Among 13 crystals of 5 elements, one is sought whose band gap equals 2.46 eV to within 0.10 eV. Calculations with r2SCAN+D3(BJ)-ATM in the unnamed plane-wave code are made for a single candidate at a time.

The volume per atom of each candidate is known from earlier calculations and is listed below.

```
candidate              volume per atom (Å³)
LaTaSiGeO8 (I-4m2)                   12.126
Ga3InTeSeS2 (P3m1)                   25.774
Cs4GeSnI7Cl5 (P1)                    38.999
Sc3Al3In5BN12 (P31m)                 12.857
H2C6S2I2O (P-1)                      17.051
Sr2ZnCu2S2O2 (I4/mmm)                15.501
KLaZrSnO6 (I4/mmm)                   13.648
ZnH10C10I4N2 (P2_1/c)                15.937
Mg3Zn2CdSe3S3 (P31m)                 23.407
As2H2C9S2Cl2 (P-1)                   16.142
BaCaScTaO6 (F-43m)                   13.338
Al2GaInTeSe3 (Cm)                    27.712
Ga5In3Te2Se2S4 (P3m1)                26.335
```

Earlier results for crystals of 5 elements show that those with a larger volume per atom mostly have a smaller band gap, and this guides the choice of candidates.

The first candidate is BaCaScTaO6, whose band gap comes out at 3.69 eV. With the value above the target, a candidate with a larger volume per atom is needed, and Mg3Zn2CdSe3S3 (23.407 Å³) gives 2.42 eV. This meets the target of 2.46 eV to within tolerance, and the search among the crystals ends.